**Target Fermi velocity for CrAgTeSe (R3m): search over biaxial strain in the (0001) plane**

At which biaxial strain in the (0001) plane does the Fermi velocity of CrAgTeSe (R3m) come to 3.81 ×10⁵ m/s, within 0.02 ×10⁵ m/s? Calculations with PBEsol in GPAW are used to answer this. Calculations are available only at the following settings: -3, -1.5, 0, +1.5 and +3 %.

The first run, at -3 %, gives 3.86 ×10⁵ m/s. The first run used the extreme setting at one end of the available range, and its value was already too high. Only settings on one side of it could therefore bring the value down, and the next run used -1.5 %, which gave 3.80 ×10⁵ m/s. The result agrees with the target of 3.81 ×10⁵ m/s within the tolerance, so no further runs were made. By interpolation between the runs, the value 3.81 ×10⁵ m/s corresponds to about -1.75 %.